# Finding a target effective electron mass among crystals of space group Cmc2_1

Here is how I searched the 13 crystals of space group Cmc2_1 for one with an effective electron mass of 0.9 mₑ, to within 0.1 mₑ. Each effective electron mass was calculated separately with r2SCAN in VASP.

Earlier calculations give the band gap for every candidate, and I have collected these in the following table.

| candidate | band gap (eV) |
|---|---|
| Na2S3 | 1.51 |
| In4CO4 | 1.46 |
| Mg2PbSe2S | 2.48 |
| Cd3TeSe2 | 0.71 |
| Cs2S3 | 1.69 |
| BaSrSnO4 | 3.46 |
| Mg2PN3 | 4.36 |
| MgZnCdTeSe2 | 1.64 |
| Ga3As2P | 1.29 |
| LaTaO4 | 3.84 |
| Mg3Se2S | 3.57 |
| MgZn3O4 | 1.83 |
| Ga4CO4 | 3.20 |

In earlier results for crystals of space group Cmc2_1, the ones with a larger band gap mostly have a larger effective electron mass too, so I picked candidates with that in mind.

I started with LaTaO4, whose effective electron mass came out at 1.5 mₑ. Being too high, the result pointed to a crystal with a smaller band gap. That was MgZn3O4, at 1.83 eV, with a result of 0.3 mₑ. A straight line through the last two results puts the target at a band gap of about 2.83 eV. Of the crystals left, Mg2PbSe2S comes nearest, at 2.48 eV, and it gave 0.9 mₑ. That matches 0.9 mₑ, so this crystal is the one the search was after.